We want to find, among 15 crystals of space group P-4m2, one with a c-axis lattice thermal conductivity at 300 K of 55.6 W/(m K) give or take 6.0 W/(m K). Each candidate is calculated in turn using UPET with PET-OMat-S. For reference, the candidates and their transverse speeds of sound from earlier calculations are:

```
candidate  transverse speed of sound (km/s)
Al2SbP                                3.211
B2SbAs                                4.074
ScGa5N6                               3.879
SiC3                                  8.593
Al2CO                                 5.831
InAlSb2                               2.154
ZnBeS2                                3.687
ScAl5N6                               5.427
Al3AsP2                               3.982
Si7Sn                                 4.080
ScAlGa2N4                             4.120
GaAlAs2                               3.027
SiGe3                                 3.286
YGaN2                                 2.579
B2SbP                                 4.539
```

Previous results for crystals of space group P-4m2 show c-axis lattice thermal conductivity at 300 K mostly increasing with transverse speed of sound, so the candidates are chosen with that in mind. We start with ScGa5N6, which gives 46.1 W/(m K). We need to go up, so we try ScAlGa2N4, whose transverse speed of sound of 4.120 km/s is higher. The calculation gives 33.6 W/(m K). This did not go as the rule of thumb suggested: ScAlGa2N4 took us further from the target, so there is more to it than the transverse speed of sound. Since we fell short, the next choice is ScAl5N6, with a higher transverse speed of sound of 5.427 km/s. Its result is 51.5 W/(m K). Since the value is within the tolerance, this is the crystal the search was meant to find.